This memo reports a search for the share of Al replaced by Ga at which LiAlO2 (R-3m) has a lattice parameter c of 14.352 Å, to within 0.010 Å. All runs use PBEsol in VASP 6.6.1. Runs are available only at 0, 33.3, 66.7 and 100 %.

A first calculation at 100 % returns 14.431 Å. Run one was made at the end of the range and returned too high a value. That leaves settings on one side only. 33.3 % comes next and gives 14.279 Å. The next setting comes from a straight line through the last two runs, which hits the target at roughly 65 %. Nearest available is 66.7 %, with 14.359 Å. This lies within tolerance of the target of 14.352 Å, and the search ends after three runs.

Below is the complete list of runs, kept in the order they were performed.

| share replaced (%) | c (Å) |
|---|---|
| 100 | 14.431 |
| 33.3 | 14.279 |
| 66.7 | 14.359 |